The task is to find the biaxial strain in the (001) plane that brings the in-plane stress of ZrO2 (Pca2_1) to 4.4 GPa. A deviation of up to 0.4 GPa is accepted. We use PET-OMAD-S in UPET 0.3.1. The available settings are -1, -0.5, +0.5 and +1 %. No others can be used.

The first run, at −1 %, gives −4.6 GPa.

The current result is too low. Because more stretching needs more tensile stress, the search turned to +0.5 %, which gave 2.1 GPa.

The last two runs suggest, on a straight line, about +1.01 %. So the next run is at +1 %, the nearest setting. It gives 4.2 GPa.

The value falls within the tolerance. The search took three runs in all.

The runs are collected below in the order in which they were done.

\begin{tabular}{lr}
\hline
strain (\%) & in-plane stress (GPa) \\
\hline
-1 & -4.6 \\
0.5 & 2.1 \\
1 & 4.2 \\
\hline
\end{tabular}